## Finding a crystal with a set ionisation energy among films that contain oxygen

The target is an ionisation energy of 3.814 eV, within 0.100 eV. The candidates are 10 films that contain oxygen. Each run uses r2SCAN+rVV10 in the unnamed plane-wave code on one candidate.

Previous calculations provide the band gap of all candidates. The table below lists them.

| candidate | crystal structure | film | band gap (eV) |
|---|---|---|---|
| K2Ge2Pb2O7(10-10) | P-3 | 15.0 Å | 2.87 |
| Na2GaCoO4(010) | C2/m | 7.3 Å | 0.63 |
| TaInO4(010) | P2/c | 11.6 Å | 3.72 |
| YVO4(101) | I4_1/a | 4.6 Å | 3.86 |
| Mg2ZnO3(010) | Immm | 4.3 Å | 2.89 |
| Ca4As2O(100) | I4/mmm | 9.0 Å | 0.88 |
| BiVO4(100) | P4/nbm | 5.6 Å | 2.82 |
| Bi2SO2(100) | Pnnm | 5.7 Å | 1.43 |
| NaBiO3(11-20) | R-3 | 5.6 Å | 1.45 |
| KLaTi2O6(100) | I-42m | 8.2 Å | 2.72 |

Within films that contain oxygen, the ionisation energy is mostly higher where the band gap is larger. This rule from earlier results directs the search. Candidate 1 is Bi2SO2(100), with an ionisation energy of 5.412 eV. The value is above the target. The next candidate should have a smaller band gap. Na2GaCoO4(010) has 0.63 eV, and it gives 3.820 eV. The target of 3.814 eV is reached within the tolerance. This crystal is the answer, found after two runs.